For HfNbCrN3 (P3m1), we look for the strain along [0001] under uniaxial stress that brings the density to 10.008 g/cm³, within 0.007 g/cm³. Each run uses PBEsol in Quantum ESPRESSO. Here the calculations cover -1, 0, +1 and +2 % and no other settings.

Running first at +2 %, we get 9.921 g/cm³. Right now we are too low. Here the physics helps: stretching a crystal usually lowers its density. That points us to +1 %, which gives 9.966 g/cm³.

If we draw a straight line through the last two points, it reaches the target near +0.1 %. We run the closest available setting, 0 %, and get 10.009 g/cm³. We now hit 10.008 g/cm³ within the tolerance, which finishes the search after three runs.